For PtP2 (Pa-3), we look for the biaxial strain in the (001) plane that gives a minimum direct gap of 1.64 eV within 0.01 eV, using PBE calculations in Quantum ESPRESSO. We take the crystal structures as relaxed with PBEsol and do not relax them again. The setup permits runs at -1.5, 0, +1.5 and +3 %. No intermediate or further settings enter the calculation.

We start at 0 % and obtain 1.61 eV. Too low. A single run gives no direction, so we add a run at +1.5 %, which yields 1.51 eV.

The last step goes the wrong way, so we move to -1.5 %, on the other side. It gives 1.64 eV. That meets the tolerance, so no further run is needed.

We collect every run from the steps above in the following table, in the order of execution.

```
strain (%)  minimum direct gap (eV)
0                              1.61
1.5                            1.51
-1.5                           1.64
```